For a set of 11 germanium-doped crystals, the task is to find one with a substitution energy of 4.4 eV, within 0.1 eV. Candidates are calculated one by one with PET-OMat-S in UPET.

The table below lists the change in volume per atom of every candidate, taken from earlier calculations.

```
candidate    crystal structure                                                             defect  change in volume (%)
Pd                         fcc                                         Ge-doped, cell of 27 atoms                  −0.3
HfCo2Si2                I4/mmm                                         Ge-doped, cell of 25 atoms                   0.9
Al4SbAs2P                  R3m                                         Ge-doped, cell of 32 atoms                  −1.6
Al3BiO6                     R3                                         Ge-doped, cell of 40 atoms                  −1.7
Al2Ga4As3P3               P3m1                                         Ge-doped, cell of 36 atoms                   0.9
AlInS3                     R32                                         Ge-doped, cell of 30 atoms                  −0.7
Ti3Ta3Al2C4               P3m1                                         Ge-doped, cell of 48 atoms                  −0.3
RuSbAs                  Pmn2_1  Ge-doped, −1% biaxial strain in the (010) plane, cell of 24 atoms                   0.2
BPO4                       I-4                                         Ge-doped, cell of 30 atoms                   9.6
AlGaPN                    P3m1                                         Ge-doped, cell of 36 atoms                   0.6
Al3Ag                     C2/m                                         Ge-doped, cell of 36 atoms                   0.4
```

Earlier results for germanium-doped crystals show that those with a larger change in volume per atom mostly have a higher substitution energy. This was used to guide the choice of the next candidate.

For the first candidate, Ge-doped Al2Ga4As3P3, the result is 1.5 eV.

Since the value is too low, the next candidate is Ge-doped BPO4, with a larger change in volume per atom of 9.6 %. Its result is 4.4 eV.

The result matches the target of 4.4 eV within the tolerance, so this crystal is the one sought.